Which biaxial strain in the (100) plane gives In5As4P (Imm2) the wanted mean nearest-neighbour distance

This search finds the biaxial strain in the (100) plane that gives In5As4P (Imm2) a mean nearest-neighbour distance of 2.6380 Å, within 0.0010 Å. Each run is a vdW-DF-cx calculation in SIESTA 5.4.2. No setting other than 0, +0.75, +1.5 and +2.25 % can be run.

The search starts at 0 %, which gives 2.6245 Å. The current value is too low, and stretching a crystal usually moves its atoms apart. This points to +1.5 % as the next setting. It gives 2.6385 Å. The result lies close enough to 2.6380 Å, within the tolerance, and the search is complete.